Which of 13 point defects in crystals that contain nitrogen has a defect formation energy of 4.842 eV, within 0.300 eV? The defect formation energy is calculated with PET-OMat-S in UPET, one candidate at a time. The outward shift of the neighbours of each candidate is known from earlier calculations and is listed below.

```
candidate,crystal structure,defect,mean outward shift of neighbours (Å)
ZrHf4CN4,R3m,"Hf vacancy (site 2 of 4), cell of 29 atoms",0.1
YScInN3,P3m1,"In-on-Sc antisite, cell of 24 atoms",0.1
Sc2GaN3,P3m1,"Sc vacancy (site 2 of 4), cell of 35 atoms",0.3
Sc2AlInN4,P3m1,"N vacancy (next to 1 Al and 3 Sc), cell of 31 atoms",0.0
ZrHf2CN2,P3m1,"Hf vacancy (next to 3 C and 3 N), cell of 23 atoms",0.1
GaBN2,P3m1,"B-on-Ga antisite, cell of 36 atoms",-0.2
MgSiN2,Pna2_1,"Mg vacancy, cell of 31 atoms",0.2
ZrCr2N3,I4/mmm,"Zr vacancy, cell of 23 atoms",0.1
TaW2N3,P-62c,"Ta vacancy, cell of 35 atoms",0.0
Zr3Hf2VN6,C2,"Zr vacancy (site 1 of 3), cell of 35 atoms",0.1
ScAl2InN4,I-4,"Sc-on-In antisite, cell of 32 atoms",-0.1
ScAlN2,Cmmm,"N vacancy (next to 2 Al and 4 Sc), +1.6% biaxial strain in the (110) plane, cell of 31 atoms",0.0
ZrN,NiAs type,"N vacancy, +1.5% biaxial strain in the (0001) plane, cell of 35 atoms",0.0
```

Earlier results for point defects in crystals that contain nitrogen show that those with a larger outward shift of the neighbours mostly have a higher defect formation energy. This guides the choice of candidates.

The search begins with the N vacancy in ScAlN2, and the result is 3.505 eV.

This is too low, so a crystal with a larger outward shift of the neighbours is taken next: the Hf vacancy in ZrHf4CN4, with 0.1 Å. It gives 4.567 eV.

Its result lies within the tolerance, so this is the crystal that was looked for.